### Finding the thickness of a film with (11-20) faces that gives GaInAs2 (P3m1) a chosen ionisation energy

The task: find the thickness of a film with (11-20) faces at which the ionisation energy of GaInAs2 (P3m1) comes to 5.67 eV, within 0.02 eV. The runs use r2SCAN in VASP. For this search, the available settings are 4.1, 6.2, 8.3 and 10.4 Å. Values in between cannot be calculated.

At 10.4 Å, the first run gives 5.25 eV. At the end of the range, the first run gave a value that is too low. That leaves settings on one side only. Next is 6.2 Å, which gives 5.49 eV. The change helped, but the target is not reached yet. Next is 4.1 Å, further along. It gives 5.67 eV. This is within the tolerance. The search ends.